# Searching crystals that contain zinc for a target band gap

Among 11 crystals that contain zinc, the aim is to find one with a band gap of 4.612 eV, within 0.200 eV, by calculating the band gap with GLLB-SC in GPAW 26.7.0 for one candidate after another. Structural relaxation preceded these calculations and was done with PBEsol.

The table below lists the mean atomic mass, already known, for each candidate.

\begin{tabular}{lrr}
\hline
candidate & structure & mean atomic mass (u) \\
\hline
ZnHgS2 & Pmn2\_1 & 83 \\
MgZnS2 & P-4m2 & 38 \\
ZnHgSeS & P3m1 & 94 \\
MgZn2Be2O5 & Cm & 25 \\
ZnCd3Se3S & Cm & 84 \\
Li2ZnCdF6 & R3 & 31 \\
ZnCdF4 & Cmmm & 42 \\
ZnCd3Se4 & P-43m & 90 \\
ZnPbS2 & Cm & 84 \\
MgZnO2 & P-6m2 & 30 \\
Zn3As2S2Cl8 & C2/m & 46 \\
\hline
\end{tabular}

For crystals that contain zinc, earlier results indicate that the band gap is mostly smaller where the mean atomic mass is higher. The search uses this as a guide.

1. The first candidate is ZnPbS2, and its band gap comes out as 2.099 eV.
2. That is too low, so a crystal with a lower mean atomic mass comes next: Zn3As2S2Cl8, whose mean atomic mass is 46 u. It gives 4.098 eV.
3. By a linear estimate from the last two results, the target corresponds to a mean atomic mass of about 36 u. The closest remaining candidate, MgZnS2 at 38 u, gives 4.617 eV.

So MgZnS2, with 4.617 eV, is the crystal sought, found after three runs.